### Searching crystals that contain fluorine for a wanted band gap

Here we search 9 crystals that contain fluorine for a band gap of 5.16 eV. The tolerance is 0.20 eV. We calculate one candidate after the other with LDA in GPAW 26.7.0. The crystal structures were relaxed beforehand with a different method, PBEsol.

Here is the mean atomic mass of each candidate. These values are already known.

```
candidate    structure  mean atomic mass (u)
KNa3F4           Pm-3m                  23.0
AgHF2             R-3m                  36.7
LiSbBr2F2       Pmn2_1                  54.4
AgBiF4          Pmn2_1                  65.5
KSbF6            Fm-3m                  34.4
ZrHfGa2P4F2       Imm2                  57.1
AuAsF4          Pmn2_1                  58.0
Ag3ClF2         I4/mmm                  66.2
InBTeF4          F-43m                  47.0
```

We can lean on earlier results for crystals that contain fluorine. In those, crystals with a higher mean atomic mass mostly had a smaller band gap. The choice follows this trend.

The first candidate is ZrHfGa2P4F2. Its band gap comes out as 0.00 eV. The result is too low. We move to a lower mean atomic mass and take KSbF6 (34.4 u). It gives 5.28 eV. That is close enough to 5.16 eV. This crystal is the one we wanted.